**Selecting among crystals that contain vanadium by density of states near the Fermi level**

Among 9 crystals that contain vanadium, one is to be found whose density of states near the Fermi level equals 0.34 states/eV per atom within a tolerance of 0.02 states/eV per atom. The candidates are calculated one after another, with LDA in Quantum ESPRESSO 7.5. Earlier calculations provide the mean nearest-neighbour distance for every candidate, as given in the following table.

| candidate | mean nearest-neighbour distance (Å) |
|---|---|
| VSe2 (CdI2 type) | 2.44 |
| VCoS4 (Cmmm) | 2.20 |
| SrCaVO4 (I4mm) | 2.01 |
| VAlFeCo (F-43m) | 2.43 |
| Sc2VN3 (P-3m1) | 2.12 |
| VWN2 (Pmm2) | 2.09 |
| HfVSi2 (Pmmm) | 2.61 |
| VGe2 (P6_222) | 2.55 |
| V2CN (P4/mmm) | 2.03 |

Earlier results for crystals that contain vanadium show a tendency for a larger mean nearest-neighbour distance to go with a higher density of states near the Fermi level, and this tendency guides the search.

A first calculation is made for HfVSi2, giving 0.70 states/eV per atom. The value lies above the target. A candidate with a smaller mean nearest-neighbour distance is therefore needed, and VCoS4, with 2.20 Å, is calculated, giving 0.63 states/eV per atom. As the result is too high, SrCaVO4 is taken next, its mean nearest-neighbour distance of 2.01 Å being smaller. The calculation gives 0.31 states/eV per atom. A straight-line estimate gives a mean nearest-neighbour distance of approximately 2.03 Å for the target. Of the candidates left, V2CN lies nearest, at 2.03 Å, and a value of 0.61 states/eV per atom is found. On the basis of the results obtained and the rule used to guide the search, the required crystal is expected to have a mean nearest-neighbour distance between 2.01 Å and 2.03 Å. None of the candidates not yet calculated falls within this interval. The closest value found is that of SrCaVO4, 0.31 states/eV per atom, and the search is therefore ended after four runs.